### Searching among crystals of three elements for a chosen minimum direct gap

Which of 11 crystals of three elements has a minimum direct gap of 0.939 eV, within 0.080 eV? Calculations with rVV10 in the unnamed code are run for one candidate at a time.

For each candidate, earlier calculations provide the mean nearest-neighbour distance. They are summarised below.

```
candidate  structure  mean nearest-neighbour distance (Å)
WMoTe4         P-3m1                                 2.77
Pb3SO6          Cmcm                                 1.91
BiTeF         P6_3mc                                 2.74
MgCdS2         P-6m2                                 2.45
H9C14I          Pnma                                 1.18
C8NCl4           P-1                                 1.47
ZrPtS4          C2/m                                 2.49
SnSeS           P2/m                                 2.69
ZrCu2Cl6         R-3                                 2.29
Bi4Sb2Te9       C2/m                                 3.12
SiBiTe3          R-3                                 2.65
```

In crystals of three elements, the minimum direct gap and the mean nearest-neighbour distance have mostly varied in opposite directions in earlier results. The search relies on this tendency when choosing candidates.

ZrCu2Cl6 is calculated first. The result is 1.583 eV.

This result is too high. A crystal with a larger mean nearest-neighbour distance is taken next. This is WMoTe4, with a mean nearest-neighbour distance of 2.77 Å, and it gives 0.819 eV.

The last two results define a straight line that meets the target at a mean nearest-neighbour distance near 2.69 Å. The candidate SnSeS, with 2.69 Å, comes closest. The calculation gives 0.659 eV.

The rule of thumb fails for SnSeS, whose result lies further from the target. Other factors besides the mean nearest-neighbour distance must play a role. The search proceeds. Since the result is too low, a candidate with a smaller mean nearest-neighbour distance is chosen. ZrPtS4 has a mean nearest-neighbour distance of 2.49 Å and gives 0.688 eV.

This result is too low. A crystal with a smaller mean nearest-neighbour distance is taken next. This is MgCdS2, with a mean nearest-neighbour distance of 2.45 Å, and it gives 0.904 eV.

This crystal meets the target of 0.939 eV within the tolerance. Five runs were needed in total.